The question was which of 14 crystals that contain magnesium had an effective electron mass of 0.31 mₑ, within 0.01 mₑ. We calculated the effective electron mass one candidate at a time, with r2SCAN+D4 in VASP. The structures we used had already been relaxed with r2SCAN, a different method from the one used here.

From earlier calculations we already had the band gap of each candidate, listed below.

| candidate | band gap (eV) |
|---|---|
| MgCd2HgTe2S2 (Cm) | 0.479 |
| Mg2ZnCd2O5 (Cm) | 1.310 |
| MgInSiN3 (Cc) | 2.516 |
| Mg5ZnO6 (P-6m2) | 3.270 |
| Mg2Zn2CdO5 (Imm2) | 1.648 |
| Mg5Cd6HgTe6S6 (P31m) | 0.875 |
| MgZnIn2Si2N6 (P1) | 2.257 |
| MgCd2HgS4 (I-42m) | 1.610 |
| Mg3Zn2CdSe6 (P3m1) | 1.848 |
| MgZnSe2 (R3m) | 2.239 |
| Mg3Zn2CdO6 (P3m1) | 1.419 |
| MgHg4S5 (I-4) | 0.565 |
| Mg5Te3Se2 (Cm) | 2.831 |
| SrMgO2 (Pnma) | 4.372 |

The choice was guided by earlier results for crystals that contain magnesium, where those with a larger band gap mostly also had a larger effective electron mass.

The first candidate was Mg5ZnO6, and its effective electron mass came out as 0.38 mₑ. It was too high, so we went for a crystal with a smaller band gap. That was MgInSiN3, at 2.516 eV, and it came out at 0.30 mₑ. So this crystal was the one, and the search ended.